### Which of the crystals with the half-Heusler structure reaches a given effective electron mass

This part of the data set asks which of 9 crystals with the half-Heusler structure has an effective electron mass of 0.97 mₑ, within 0.05 mₑ. The effective electron mass is calculated for one candidate at a time with PBE in FLEUR. Structural relaxation was done beforehand with PBEsol, and the values here were calculated on those structures. The following table collects the minimum direct gap of the candidates, as found in earlier calculations.

\begin{tabular}{lr}
\hline
candidate & minimum direct gap (eV) \\
\hline
BaHF & 3.87 \\
ZrCoBi & 1.75 \\
ZrCoAs & 1.98 \\
CaMgGe & 1.18 \\
SrMgGe & 0.89 \\
ZrCoSb & 1.79 \\
HfPtGe & 1.34 \\
CsRbO & 2.30 \\
VCoSi & 1.05 \\
\hline
\end{tabular}

The choice of candidates is guided by earlier results for crystals with the half-Heusler structure. In these, a larger minimum direct gap has mostly come with a larger effective electron mass.

For the first candidate, SrMgGe, the calculation gives 0.09 mₑ.

That is below the target. The next candidate therefore has a larger minimum direct gap: ZrCoAs, at 1.98 eV, which gives 2.32 mₑ.

By a linear estimate from the last two results, the target corresponds to a minimum direct gap near 1.32 eV. The closest remaining candidate is HfPtGe (1.34 eV), which yields 1.00 mₑ.

With this result the search is complete. It took three runs in total.